The thickness of a film with (110) faces that gives NiSi (Pmmn) a chosen work function

The work function of NiSi (Pmmn) should come to 4.854 eV, within 0.005 eV. The thickness of a film with (110) faces that achieves this is sought with r2SCAN in VASP 6.6.1. All crystals were relaxed with PBEsol first. The available settings are 4.4, 6.6, 8.8 and 11 Å, and nothing in between can be run.

Starting at 11 Å yields 4.838 eV. Already at an end of the range, the first run gave a value that is too low. That leaves settings on one side only. Next is 8.8 Å, which gives 4.857 eV. That is within the tolerance of the target, so the search ends.